# Finding a crystal with the wanted Young's modulus among crystals that contain tantalum

Which of these 11 crystals that contain tantalum reaches a Young's modulus of 126.8 GPa, within 10.0 GPa? We find out by running PET-MAD-S 1.6 in UPET on one candidate after another. For reference, these are the mean nearest-neighbour distances of the candidates from earlier calculations.

\begin{tabular}{lrr}
\hline
candidate & structure & mean nearest-neighbour distance (Å) \\
\hline
TaNbAsP & Cm & 2.5503 \\
TaNb6 & I4/mmm & 2.8696 \\
Zr2Ta & P3m1 & 2.9123 \\
TaNbBiAs & Cm & 2.6715 \\
Zr3Ta5Si8 & Pm & 2.5128 \\
ZrHfTaSi & Pm & 2.6905 \\
KTaO3 & cubic perovskite & 2.1624 \\
TiTaSi3Ge & C2 & 2.5553 \\
Zr4HfTaNbN7 & Cm & 2.2384 \\
HfTaNbC3 & Imm2 & 2.2399 \\
Ta3Nb & Fm-3m & 2.8693 \\
\hline
\end{tabular}

The choice is guided by earlier results for crystals that contain tantalum, in which those with a larger mean nearest-neighbour distance mostly have a lower Young's modulus.

1. The first candidate, Ta3Nb, comes out at 76.8 GPa.
2. Since the result is below the target, we pick ZrHfTaSi, with a smaller mean nearest-neighbour distance of 2.6905 Å. Result: 124.8 GPa.

So this is the crystal we wanted, and the search ends here.